The question is which of 12 crystals that contain nitrogen reaches a density of 8.0 g/cm³ within 0.2 g/cm³. Each candidate gets its own PBE calculation in GPAW 26.7.0. Each candidate is listed with its mean atomic mass, known beforehand.

| candidate | structure | mean atomic mass (u) |
|---|---|---|
| ZrTiSi2N4O2 | P1 | 28.3 |
| Fe8CN | Fm-3m | 47.3 |
| InN | WC type | 64.4 |
| Al4AsPN2 | Amm2 | 30.2 |
| HfGe2N4 | spinel | 54.3 |
| In4AsN3 | P-43m | 72.0 |
| YIn3N4 | Pm-3m | 61.2 |
| Si2GeN4 | R3m | 26.4 |
| SrGeN2 | P4/nmm | 47.1 |
| AlIn2As2N | I-4m2 | 70.1 |
| AlWN2 | P3m1 | 59.7 |
| Be3NF3 | Pm-3m | 14.0 |

In earlier results for crystals that contain nitrogen, the mean atomic mass and the density mostly rise together, with a higher mean atomic mass usually meaning a higher density. This guides my choice.

I start with Fe8CN, which gives 7.1 g/cm³. The result is too low. Next is HfGe2N4, whose mean atomic mass is higher at 54.3 u, and it gives 7.9 g/cm³. So this is the one, found after two runs.